We have 12 crystals of space group Pnma that contain sulfur and want one whose volume per atom is 21.9 Å³, plus or minus 0.3 Å³. One candidate at a time, we calculate it with PBE in VASP.

We start with the mean atomic mass, which is known for all of them.

```
candidate  mean atomic mass (u)
AgAsS                      71.6
SnS                        75.4
NaAgS                      54.3
TlSbS3                     84.5
HfPbS3                     96.4
Sc2PbS4                    60.8
HgSbS2Cl                   84.4
SmCrS3                     59.7
AuAsS                     101.3
HfSO5                      41.5
Ba2ZnS3                    72.7
CuAsS                      56.8
```

So for crystals of space group Pnma that contain sulfur, the earlier results suggest a rule: when the mean atomic mass is higher, the volume per atom is mostly larger too. We use that to pick candidates.

So we try AgAsS first, and the volume per atom is 24.2 Å³. Since that's too high, we look for a lower mean atomic mass. For Sc2PbS4 the mean atomic mass is 60.8 u, and the result is 21.9 Å³. So this crystal is the match, and the search ends after two runs.